# Finding the strain along [11-20] under uniaxial stress at which Ge (P6_3/mmc) reaches a wanted mean nearest-neighbour distance

At which strain along [11-20] under uniaxial stress does the mean nearest-neighbour distance of Ge (P6_3/mmc) reach 2.4855 Å, within 0.0010 Å? We answer this with PBE calculations in GPAW 26.7.0. Runs can be performed at -2.25, -1.5, -0.75 and 0 %, but not at any intermediate setting.

The first calculation, at 0 %, yields 2.4930 Å. Given that stretching a crystal usually moves its atoms apart, we step from a result that is too high to -1.5 %. There we find 2.4787 Å. By a linear estimate the target lies near -0.79 %. The nearest setting we can use is -0.75 %, which gives 2.4857 Å. That result meets the target of 2.4855 Å within the tolerance, and we stop after three runs.